The biaxial strain in the (100) plane at which Al2Cu (I4/mcm) reaches a target in-plane stress

This section describes how I searched for the biaxial strain in the (100) plane at which the in-plane stress of Al2Cu (I4/mcm) equals −5.57 GPa within 0.50 GPa, with calculations at the r2SCAN+D3(BJ) level in the unnamed code. Only -2.4, -1.2, +1.2 and +2.4 % can be used as settings.

I started at −1.2 %, which gives −3.01 GPa. The value so far is too high. Since more stretching needs more tensile stress, I moved to −2.4 %, which gave −5.80 GPa. The value is within the tolerance, so the search was complete after two runs. Interpolated between the calculated points, the setting for exactly −5.57 GPa is roughly −2.30 %.